**The biaxial strain in the (0001) plane at which AlBiO3 (R3c) reaches the wanted volume per atom**

Our aim was to tune the biaxial strain in the (0001) plane until the volume per atom of AlBiO3 (R3c) came within 0.02 Å³ of 10.81 Å³. All runs were done in VASP 6.6.1 with r2SCAN. Only the settings -2.25, -1.5, -0.75 and 0 % were possible for the runs.

The first run, at 0 %, gives 11.09 Å³.

Since stretching a crystal usually gives it more volume and our value was too high, it made sense to try -1.5 % next. That run gave 10.82 Å³.

That is within the tolerance, so the search stops here.